Finding the biaxial strain in the (001) plane at which TaAl3 (I4/mmm) reaches a given density

At which biaxial strain in the (001) plane does the density of TaAl3 (I4/mmm) come to 6.86 g/cm³, within 0.02 g/cm³? This is found out here by a series of calculations with r2SCAN, carried out in VASP 6.6.1. The choice of settings is limited, since a run can be set up only at -1, 0, +1 and +2 %.

At 0 %, the first run gives 6.96 g/cm³. The result obtained so far is too high. This can be corrected by using the fact that stretching a crystal usually lowers its density. On that basis +2 % is chosen, giving 6.74 g/cm³. The next setting is found with a straight line through the last two runs, which meets the target at about +0.9 %. At +1 %, the nearest setting available, a value of 6.85 g/cm³ is obtained. The difference from the target, 6.86 g/cm³, is now within the tolerance, so the search can be ended.

The table below summarises the runs described above, listed in the order in which they were performed.

| strain (%) | density (g/cm³) |
|---|---|
| 0 | 6.96 |
| 2 | 6.74 |
| 1 | 6.85 |